# Picking one of the crystals that contain cadmium by its elastic constant C11

Which of these 9 crystals that contain cadmium has an elastic constant C11 of 78.13 GPa, within 5.00 GPa? To find out, I calculate the elastic constant C11 for one candidate at a time with MACE-MPA-0 in MACE 0.3.16. From earlier calculations, the formation energy of each candidate is already known. Here they are:

| candidate | structure | formation energy (eV/atom) |
|---|---|---|
| Cd7Sn | P4/mmm | 0.02 |
| NbCdSb2 | P3m1 | 0.30 |
| MgZnCd2O4 | P-4m2 | -1.63 |
| Cd2Pt | antifluorite | -0.24 |
| MgIn4CdO8 | F-43m | -1.81 |
| Zn6Cd2Se3S5 | P3m1 | -0.72 |
| ScInCdO4 | R3m | -2.21 |
| Cd4Bi2O | I4/mmm | -0.21 |
| Mg2Cd2SeS3 | P3m1 | -0.99 |

Among crystals that contain cadmium, a higher formation energy has mostly gone with a lower elastic constant C11 in earlier results. That helped decide which candidate to try.

1. Starting with NbCdSb2, the result was 35.84 GPa.
2. Since the result is below the target, I moved to a lower formation energy and took Cd2Pt (-0.24 eV/atom), which gave 92.26 GPa.
3. A straight line through the last two results puts the target at a formation energy of about -0.10 eV/atom. Of the candidates left, Cd4Bi2O comes nearest, at -0.21 eV/atom, and it gave 78.27 GPa.

Since that is close enough to 78.13 GPa, this crystal is the one the search was meant to find, and the search ends after three runs.